The aim here is to find the pressure for which TaSiC2 (P3m1) has a mean nearest-neighbour distance of 1.949 Å, to within 0.001 Å. Calculations were carried out with VASP 6.6.1 at the PBEsol level. Runs are available at 0, 1.5, 3 and 6 GPa and at no other settings.

The first run, at 1.5 GPa, gives 1.953 Å. Because pressure usually brings the atoms closer together, a result that is too high points towards 3 GPa. The calculation at that setting gives 1.949 Å. This lies within the tolerance, and the search ends here.